**Target mean nearest-neighbour distance for ZrHfTiN3 (Imm2): search over strain along [100] under uniaxial stress**

The aim is to find the strain along [100] under uniaxial stress at which the mean nearest-neighbour distance of ZrHfTiN3 (Imm2) reaches 2.194 Å, within 0.001 Å. This is determined by calculations with PBEsol in the unnamed code. Runs can be performed at -1.6, -0.8, 0, +0.8 and +1.6 %, and at no other setting.

Starting at 0 %, the calculation returns 2.189 Å. It is known that stretching a crystal usually moves its atoms apart. As the value was too low, the search moved to +1.6 %, and the result was 2.200 Å. Linear estimation from the last two runs places the target near +0.73 %. The closest available setting, +0.8 %, gives 2.194 Å. The result agrees with the target of 2.194 Å within the tolerance, so no further runs were made.